Problem: which of 13 films with (11-20) faces has a surface energy of 0.7 J/m², within 0.1 J/m²? The surface energy is calculated with r2SCAN in the unnamed code, one candidate at a time. Previous calculations provide the mean nearest-neighbour distance of all candidates. They are collected in the following table.

```
candidate         crystal structure   film  mean nearest-neighbour distance (Å)
NaLiCl2(11-20)                 R-3m  7.5 Å                                2.449
Sn2SeS(11-20)                  R-3m  8.4 Å                                2.667
Si3C(11-20)                     R3m  9.9 Å                                1.994
ZnCu(11-20)                    R-3m  3.9 Å                                2.502
TiB2(11-20)                  P6/mmm  6.0 Å                                1.920
Ti2CS(11-20)               P6_3/mmc  4.7 Å                                2.157
Co2NiSi6(11-20)               P-3m1  3.8 Å                                2.267
CdHgTeS(11-20)                  R3m  6.7 Å                                2.577
ScGaCu2O4(11-20)              P-3m1  7.7 Å                                1.870
YAlO3(11-20)                   R-3c  5.3 Å                                1.910
In3AsP2(11-20)                 P3m1  6.2 Å                                2.552
ZnNiSe2(11-20)                 R-3m  5.4 Å                                2.433
MgCdTe2(11-20)                 P3m1  6.9 Å                                2.759
```

Within films with (11-20) faces, earlier results show that candidates with a larger mean nearest-neighbour distance mostly have a lower surface energy. The next candidate is chosen accordingly.

1. The first candidate is NaLiCl2(11-20). Its surface energy comes out at 0.3 J/m².
2. The last result is too low, so the next candidate has a smaller mean nearest-neighbour distance: Co2NiSi6(11-20), with 2.267 Å. It gives 1.7 J/m².
3. Fitting a straight line to the last two results gives a mean nearest-neighbour distance of roughly 2.397 Å. Of those left, ZnNiSe2(11-20) (2.433 Å) is nearest, and its value is 0.7 J/m².

This crystal meets the target 0.7 J/m² within the tolerance, so it is the one sought. The search ends after three runs.